For FeCoNi2 (Pmm2), a volume per atom of 11.230 Å³ is wanted, within 0.005 Å³. The strain along [001] under uniaxial stress that gives it is found from MACE-MPA-0 calculations in MACE. No settings other than -1, -0.5, 0, +0.5 and +1 % can be used for the runs.

The first run is made at 0 %. It gives 11.206 Å³. The present value is too low. The side to search is set by a known relation: stretching a crystal usually gives it more volume. Accordingly +0.5 % is used. It yields 11.229 Å³. This lies within the tolerance of the target. The search is finished after two runs.